Looking for the share of Ag replaced by Au that puts the formation energy of Ca3Ag3Sb2P (P-6) at -0.749 eV/atom to within 0.003 eV/atom, using PBEsol calculations in the unnamed plane-wave code. The available settings are limited to 0, 33.3, 66.7 and 100 %, and the answer must be sought among these.

First run at 100 %: -0.807 eV/atom. Since the first run already used an extreme setting and its value was too low, the search can only move one way. 66.7 % is next and gives -0.788 eV/atom. The last step helped but didn't reach the target. Next, 33.3 %, with -0.768 eV/atom. From a straight line through the two latest results, the target should be near 2 %. At 0 %, the closest option, the result is -0.749 eV/atom. Close enough to -0.749 eV/atom, so we're done.